Finding the biaxial strain in the (001) plane that gives SiO2 (rutile) a set basal-plane lattice thermal conductivity at 300 K

For SiO2 (rutile), the biaxial strain in the (001) plane that gives a basal-plane lattice thermal conductivity at 300 K of 50.17 W/(m K), within 2.00 W/(m K), is sought with PBEsol calculations in Quantum ESPRESSO. The search is limited to runs at -0.8, 0, +0.8 and +1.6 %.

At 0 %, the result is 61.58 W/(m K). The value exceeds the target, and the right direction is not yet clear. At +1.6 %, the result is 41.83 W/(m K). A linear estimate from the last two runs puts the target near +0.92 %. The closest setting, +0.8 %, yields 50.92 W/(m K). That is close enough to 50.17 W/(m K), within tolerance, so no further run is made.